Here the strain along [110] under uniaxial stress serves as the setting to be tuned. The goal is a Fermi velocity of 7.888 ×10⁵ m/s for Rh (fcc), within 0.009 ×10⁵ m/s, as calculated with HSE06 in the unnamed plane-wave code. The crystal structures had been relaxed with r2SCAN before these calculations. Only the settings -1, 0, +1 and +2 % are accessible in the calculations.

A first calculation is made at 0 %. It yields 7.963 ×10⁵ m/s. This value is too high. A single run does not show which way to go, so a second run is made at −1 %. It gives 7.994 ×10⁵ m/s.

Following a straight line through the two latest results, the target should lie near +2.4 %. The run is made at +2 % and yields 7.805 ×10⁵ m/s. The last two runs suggest, by a linear estimate, a setting of about +0.7 %. The closest available one is +1 %. It gives 7.891 ×10⁵ m/s. This result lies within the tolerance, so the search ends here.